### Screening crystals that contain carbon by shear modulus

Target: a shear modulus of 186.1 GPa, within 6.0 GPa. Candidates: 10 crystals that contain carbon. Each is calculated in turn with PET-OMat-S in UPET. From earlier calculations, the formation energy is known for every candidate:

```
candidate,formation energy (eV/atom)
TiNbWC2 (R3m),-0.5029
MoSi2C3 (P6_3mc),0.1035
TiTaNb2C4 (P2/m),-0.6734
Ta3Nb3C2N4 (C2),-0.8447
Ti5C2N3 (C2/m),-1.4538
Zr2TaNbC2N2 (Pc),-1.1341
NbV3C4 (Cmmm),-0.4389
Zn2CdC3N6 (C2/m),-0.0483
Si2Ge3Sn2C (R3m),0.4959
Fe2NiC (Cc),0.0627
```

In earlier results for crystals that contain carbon, formation energy and shear modulus mostly move in opposite directions. A candidate with a higher formation energy is therefore expected to have a lower shear modulus. Starting with Zr2TaNbC2N2 gives 147.5 GPa. Too low. Next comes Ti5C2N3, with a lower formation energy of -1.4538 eV/atom. Result: 183.1 GPa. A match. Search finished after two runs.